The entropy at 298 K of crystals that contain iridium and the search for a match

Which of 13 crystals that contain iridium has an entropy at 298 K of 29.7 J/(K·mol of atoms), within 0.3 J/(K·mol of atoms)? We calculate the entropy at 298 K for one candidate at a time, with PBEsol in VASP. One property is known from the start: the mean atomic mass. The table lists it for every candidate.

```
candidate           mean atomic mass (u)
GaIr (CsCl type)                     131
CuIr3 (Cu3Au type)                   160
ZrIrSi3 (I4mm)                        74
Al2Ir (P4/mmm)                        82
CuIr (WC type)                       128
PdIr (P4/mmm)                        149
NiIr3 (P-6m2)                        159
PtIr (P4/mmm)                        194
NbIr (P4/mmm)                        143
TaNbIr6 (Fm-3m)                      178
Al3Cu2Ir (P4/mmm)                     67
TiIr3 (Cu3Au type)                   156
RhIr (P4/mmm)                        148
```

Earlier results give a useful hint, at least for crystals that contain iridium. The mean atomic masses and entropies at 298 K mostly move together. So a candidate with a higher mean atomic mass likely has a higher entropy at 298 K. First up is TaNbIr6, with an entropy at 298 K of 33.6 J/(K·mol of atoms). That is too high. So the next crystal should have a lower mean atomic mass. We pick CuIr, with 128 u. It gives 36.2 J/(K·mol of atoms). This goes the wrong way. CuIr did not follow the trend, which shows that the mean atomic mass alone does not decide. We continue. To bring the value down, we need a lower mean atomic mass. Al3Cu2Ir has 67 u and gives 29.7 J/(K·mol of atoms). This is the crystal the search was looking for.